### Finding the pressure that gives CoSe (NiAs type) the volume per atom we want

The question here is at which pressure the volume per atom of CoSe (NiAs type) reaches 13.92 Å³, within 0.03 Å³. We'll answer it with PBEsol calculations in VASP. Keep in mind that the choices are 0, 2, 4 and 8 GPa. We can't do a run at any other setting.

First try: 4 GPa, which gives 13.60 Å³. We know that pressure lowers the volume per atom. With the current value too low, the sensible next step is 2 GPa, and that gives 13.76 Å³. A linear estimate based on the last two runs says about 0.0 GPa. The nearest setting we have is 0 GPa, giving 13.93 Å³. That lands inside the tolerance around the target of 13.92 Å³, so we stop.